### Worked exercise: setting the mean nearest-neighbour distance of GaAlP2 (P3m1) through the biaxial strain in the (0001) plane

For GaAlP2 (P3m1), the question was which biaxial strain in the (0001) plane would bring the mean nearest-neighbour distance to 2.330 Å, within 0.002 Å. Runs with PBEsol in Quantum ESPRESSO 7.5 were made to settle it. Only -2, -1, 0, +1 and +2 % were open to calculation, so the answer had to be chosen from among these values.

At 0 %, the first calculation gave 2.359 Å. Given a value that was too high, and given that stretching a crystal usually moves its atoms apart, the search moved to −2 %. The calculation returned 2.331 Å. This was within the tolerance of the target, and the search ended after two runs.